## Determination of the share of S replaced by Se at which YTaS6 (Pm) attains a specified mean nearest-neighbour distance

The aim is a mean nearest-neighbour distance of 2.5925 Å (tolerance 0.0100 Å) for YTaS6 (Pm), to be reached by adjusting the share of S replaced by Se. All runs are carried out with VASP at the PBE+D3(BJ) level. No settings other than 0, 33.3, 50, 83.3 and 100 % are available for runs.

A first calculation is made at 0 %, with the result 2.3253 Å.

The first run was made at an extreme of the available settings, and the value obtained was too low. Only the settings on one side therefore remain, and 33.3 % is taken next. It gives 2.3840 Å.

The result moved toward the target without reaching it. Continuing to 50 % gives 2.4794 Å.

On a straight line through the last two results the target lies near 70 %. This is approximated by 83.3 %, which gives 2.5544 Å.

The change was in the right direction but too small. A run further on, at 100 %, gives 2.5975 Å.

The tolerance is met, and no further runs are needed. In all, five runs were made.